The aim is to find, among 9 crystals that contain titanium, a crystal whose shear modulus is 121.3 GPa to within 2.0 GPa. Candidates are calculated one after another using PET-OMAD-S in UPET 0.3.1.

Previous calculations give the following formation energies for the candidates.

```
candidate,formation energy (eV/atom)
TiTaW2Mo4 (P4/mmm),-0.132
HfTi2WSi4 (Pm),-0.677
Ti3AlC (Pm-3m),-0.644
Ti4Al3Cu (I4/mmm),-0.314
TiPt6Si2 (P-62m),-0.644
Ti3VSi3Ge (Pm),-0.519
TiNbMo2 (Heusler),-0.084
HfTi3N2 (Amm2),-1.444
Ti6ZnSn (P-6m2),-0.215
```

Earlier results for crystals that contain titanium show that those with a higher formation energy mostly have a lower shear modulus. This relation guides the choice of the next candidate.

For the first candidate, Ti3AlC, the shear modulus comes out as 91.8 GPa. Being too low, the last result points to a lower formation energy. HfTi2WSi4, with -0.677 eV/atom, is calculated next and gives 100.7 GPa. The value lies below the target. Moving to a lower formation energy, the next choice is HfTi3N2 (formation energy: -1.444 eV/atom), with the result 122.6 GPa. HfTi3N2 meets the target with 122.6 GPa, after three runs.